## Screening crystals that contain tin for a crystal with a given maximum zone-centre phonon frequency without LO shift

The question here is which of 10 crystals that contain tin has a maximum zone-centre phonon frequency without LO shift of 264 cm⁻¹, within 10 cm⁻¹. The maximum zone-centre phonon frequency without LO shift is calculated with PBE in CP2K 2026.2, one candidate at a time. Below we list the mean atomic mass of all candidates, which is already known.

\begin{tabular}{lrr}
\hline
candidate & structure & mean atomic mass (u) \\
\hline
SiGe2Sn & I-42d & 73.0 \\
Ge7Sn & Pmm2 & 78.4 \\
SnPbSe2 & Pmm2 & 121.0 \\
TiSnSe4 & I-4m2 & 80.4 \\
Sr4Sn3 & I-43d & 100.9 \\
Ge3Sn & P-3m1 & 84.1 \\
PbSnS2 & Pmm2 & 97.5 \\
SnPb2Se3 & P-3m1 & 128.3 \\
Sn2PbSe3 & P-3m1 & 113.6 \\
HfSnO4 & Cmmm & 60.2 \\
\hline
\end{tabular}

Since earlier results for crystals that contain tin show that a higher mean atomic mass mostly goes with a lower maximum zone-centre phonon frequency without LO shift, this trend serves as a guide in the search.

The first candidate is SnPbSe2, and its maximum zone-centre phonon frequency without LO shift comes out as 89 cm⁻¹.

The result is too low. Following the rule of thumb, we pick PbSnS2, which has a lower mean atomic mass of 97.5 u, and obtain 127 cm⁻¹.

Since the result is too low, we move to TiSnSe4, whose mean atomic mass of 80.4 u is lower. Its result is 309 cm⁻¹.

Joining the two most recent results by a straight line, the target should lie at a mean atomic mass of roughly 84.6 u. We therefore try Ge3Sn (84.1 u) and obtain 260 cm⁻¹.

This crystal is the one we were looking for, found after four runs.